This section follows a search through 11 crystals of three elements for an effective electron mass of 0.283 mₑ, with a tolerance of 0.020 mₑ, where each candidate was calculated in turn with LDA in CP2K 2026.2.

The table below lists the band gap of each candidate, as known from earlier calculations.

\begin{tabular}{lrr}
\hline
candidate & structure & band gap (eV) \\
\hline
CdSnF4 & R-3m & 1.9 \\
CaZnO2 & Cmmm & 1.6 \\
BiClO & P4/nmm & 2.4 \\
NaAgCl2 & P-3m1 & 1.3 \\
Cd3Br4F2 & I4/mmm & 1.6 \\
LaYI6 & R3 & 2.5 \\
GaAlN2 & P-4m2 & 3.0 \\
CsMgCl3 & R-3m & 4.7 \\
KAgBr2 & Pmmm & 1.4 \\
As2Te2S & R-3m & 0.6 \\
Ga3AlAs4 & R3m & 0.7 \\
\hline
\end{tabular}

Since earlier results for crystals of three elements mostly pair a larger band gap with a larger effective electron mass, candidates were chosen with this in mind.

The search begins with CaZnO2, which gives an effective electron mass of 0.339 mₑ. Being too high, the result leads to KAgBr2, a candidate with a smaller band gap of 1.4 eV. Its calculation gives 0.280 mₑ. That matches 0.283 mₑ within the tolerance, so this crystal is the one being looked for.